The question is which of 11 crystals that contain aluminium has a band gap of 1.3 eV, to within 0.1 eV. We answer it with PBEsol+D3(BJ) calculations in GPAW, one candidate at a time. The calculations start from structures relaxed with r2SCAN.

We list the known mean atomic mass of all candidates below.

```
candidate	structure	mean atomic mass (u)
Al2Ga4Sb3N3	Cm	62
Al2Ga2InSb5	Cm	92
AlGaAsP	Cm	51
Al3SbAs2	I-4m2	59
GaAlN2	I-42d	31
AlGa5N6	P31m	38
LaAl2BiO6	I-42m	50
Al5P4N	Imm2	27
AlGa5N6	R3	38
SrAlGe	P-6m2	62
Al5SbAs4	Imm2	56
```

In earlier results for crystals that contain aluminium, the band gap is mostly smaller where the mean atomic mass is higher. This guides which candidate we examine next.

The first candidate, AlGa5N6 (P31m), gives 2.3 eV. Since the result is too high, the next candidate has a higher mean atomic mass. For Al5SbAs4 (56 u), we obtain 0.8 eV. The straight line through the last two results meets the target at a mean atomic mass of about 50 u, so LaAl2BiO6, with 50 u, comes next. It gives 2.5 eV. The last two results place the target at a mean atomic mass of about 54 u on a straight line. Nearest among the remaining crystals is AlGaAsP (51 u), which gave 1.3 eV. This crystal meets the requirement, and no further candidates need checking.